# On the pressure required for a given change in volume per atom of Ti3Cu5IrW (Amm2)

For Ti3Cu5IrW (Amm2), the pressure is sought at which the change in volume per atom comes to -3.50 %, within 0.10 %. Each run is a calculation with LDA in SIESTA. The set of settings at which calculations were possible is limited to 2, 4, 6 and 8 GPa.

A first run is made at 6 GPa, giving -2.66 %.

As the value is too high and the direction of change is not yet known, a further calculation is performed at 2 GPa. It gives -0.92 %.

A linear estimate from the last two runs places the target near 7.9 GPa. The closest setting that can be used is 8 GPa, and there the value is -3.45 %.

The result is therefore within the tolerance, and the search concludes.